At which biaxial strain in its plane does Nb2PdS6 (single layer) attain a mean nearest-neighbour distance of 2.4290 Å (tolerance 0.0010 Å)? This is addressed with PBE calculations performed in VASP. Calculations are available only at the following settings: 0, +1.2, +2.4 and +3.6 %.

An initial run at 0 % gives 2.4136 Å.

The result so far is too low. Given that stretching a crystal usually moves its atoms apart, +2.4 % is chosen next and yields 2.4286 Å.

This lies within the tolerance, and the search ends.